Question: which of 8 crystals of three elements reaches a transverse speed of sound of 4.51 km/s, within 0.10 km/s? I compute candidates one by one using r2SCAN+D3(BJ) in the unnamed code.

The mean atomic mass is already known for each candidate, as listed below.

```
candidate  structure  mean atomic mass (u)
GaAlN2          R-3m                  31.2
ZrGeO4          Cmmm                  38.0
InAgSe2        I-42d                  95.2
Ta2AsP            Pc                 116.9
ScInN2          R-3m                  46.9
AsTeS2            P1                  66.7
Na6CdI8        Fm-3m                  84.4
Na6CdBr8       Fm-3m                  59.3
```

For crystals of three elements, earlier results show mean atomic mass and transverse speed of sound mostly moving in opposite directions: a higher mean atomic mass usually means a lower transverse speed of sound. I pick candidates accordingly. The first candidate is Ta2AsP, and its transverse speed of sound comes out as 3.22 km/s. The result is below the target. Next is InAgSe2, whose mean atomic mass is lower at 95.2 u. It gives 1.49 km/s. InAgSe2 moved the result further from the target, so the mean atomic mass alone is not a reliable guide. Since the value falls short, I move to a lower mean atomic mass and choose ScInN2 (46.9 u). The result is 4.30 km/s. Drawing a straight line through the last two points, I expect the target at a mean atomic mass of roughly 43.3 u. I pick ZrGeO4 (38.0 u) and get 4.51 km/s. ZrGeO4 gives 4.51 km/s, close enough to 4.51 km/s. That took four runs in all.